Screening crystals of space group P3m1 for a target transverse speed of sound

This entry searches 9 crystals of space group P3m1 for one with a transverse speed of sound of 2.7 km/s, within 0.1 km/s. Each candidate is calculated in turn with PBEsol in the unnamed plane-wave code. The mean atomic mass of each candidate is already known and listed below.

```
candidate,mean atomic mass (u)
Nb2Mo2CN3,54
ZrTa2SiC4,66
GaInSb2,107
V2WCN2,54
GaIn3N4,59
Zn2BeSe2S,55
Al2In4PN5,51
TiMo2SiC4,39
TiAl2Rh,51
```

Among crystals of space group P3m1, a higher mean atomic mass has mostly gone with a lower transverse speed of sound in earlier results. That is a useful guide for picking the next candidate.

The first candidate is Nb2Mo2CN3, and its transverse speed of sound comes out as 5.2 km/s. That is too high, so the next candidate has a higher mean atomic mass: GaInSb2, with 107 u. It gives 2.0 km/s. That is too low, so the next candidate has a lower mean atomic mass: GaIn3N4, with 59 u. It gives 3.0 km/s. A linear estimate from the last two results points to a mean atomic mass of about 73 u. ZrTa2SiC4, at 66 u, is the nearest of those left, and its result is 2.6 km/s. This is the crystal that was being looked for, so the search ends here.